At which strain along [110] under uniaxial stress does the volume per atom of LaBiS2O (P4/nmm) reach 22.63 Å³, within 0.01 Å³? We answer this with r2SCAN+rVV10 calculations in the unnamed code. Runs are only possible at the following settings: -0.75, 0, +0.75 and +1.5 %.

At +1.5 %, the starting point, the result is 22.87 Å³. It is well established that stretching a crystal usually gives it more volume. With the current value too high, the sensible next choice is +0.75 %, and it yields 22.79 Å³.

A straight line through the last two runs reaches the target at about -0.75 %. The nearest available setting is -0.75 %, which gives 22.63 Å³. The result falls within the tolerance, which completes the search in three runs.